### Searching over biaxial strain in the (10-10) plane for a target minimum direct gap in Zn2BeS3 (P3m1)

The task is to find the biaxial strain in the (10-10) plane at which Zn2BeS3 (P3m1) has a minimum direct gap of 4.15 eV. A result within 0.03 eV counts. We use B3LYP in VASP. The crystal structures were relaxed beforehand, with PBEsol. We can only run the calculation at a fixed set of settings. These are 0, +1, +2 and +3 %.

First try: 0 %. This gives 4.51 eV. The first run sat at the edge of the available settings. Its result was too high, so every remaining candidate lies on one side. We try +2 % and get 4.21 eV. We moved toward the target but stopped short. The next run is at +3 %, further on. The result is 4.05 eV. So the available settings are not fine enough. The target of 4.15 eV falls between the results for +2 % and +3 %, two neighbours, and both miss. The closer result is for +2 %: 4.21 eV. A linear estimate places the target at about +2.4 %.